Which of 14 crystals of three elements has a minimum direct gap of 0.95 eV within 0.10 eV? To answer this, candidates were calculated one after another using HSE06 as implemented in VASP. Structural relaxation had been carried out with rev-vdW-DF2 before the present calculations.

The table below lists the candidates together with their mean atomic mass, which is known in advance.

```
candidate	mean atomic mass (u)
ZnCdTe2 (P-3m1)	108
GaInSe2 (P-6m2)	86
SnPbO2 (Cm)	89
Ge2TeSe (P2_1/m)	88
Ge3SnSe4 (P2_1/m)	82
AlBN2 (C2/m)	16
Pb2SO (P-4m2)	116
Cd2Bi2Se5 (P-3m1)	115
ZnCdSe2 (P-3m1)	84
SnPbCl4 (R-3m)	78
GeSnCl4 (C2/m)	56
MnPSe3 (C2/m)	65
CdH2O2 (P-3m1)	29
ZrTi2S6 (P-3m1)	42
```

The choice of the next candidate draws on earlier results for crystals of three elements, in which a higher mean atomic mass was mostly accompanied by a smaller minimum direct gap. Starting with SnPbCl4, the calculated minimum direct gap is 3.70 eV. As the result exceeds the target, we turned to Cd2Bi2Se5, whose mean atomic mass is higher (115 u). The calculated value is 0.90 eV. Its value matches the target of 0.95 eV within the tolerance, so this is the crystal being looked for.